We looked for the number of layers at which the mean nearest-neighbour distance of HfSe2 (CdI2 type) comes to 2.6709 Å, give or take 0.0005 Å. All runs were done with MACE-MPA-0+D3(BJ) in MACE. Runs exist for 1, 2, 3 and 4 layers and for no other settings.

The search begins at 4 layers, with a result of 2.6691 Å. At the end of the range, the first run gave a value that is too low. That leaves settings on one side only. Next is 2 layers, which gives 2.6709 Å. It is within the tolerance, so the search is done after two runs.